We search for the biaxial strain in the (010) plane at which the maximum atomic spin moment of Mn3Cd2O8 (C2/m) reaches 2.67 μB within 0.01 μB, using LDA calculations in GPAW 26.7.0. The available settings are limited to -3, -1.5, 0, +1.5 and +3 %.

The search begins at 0 %, which gives 2.69 μB.
The value exceeds the target. To find the direction, we run a second calculation at +3 %, which gives 2.73 μB.
A linear estimate from the last two runs places the target near -1.5 %. We run the closest available setting, -1.5 %, and obtain 2.67 μB.
The search therefore ends after three runs, since the result falls within the tolerance.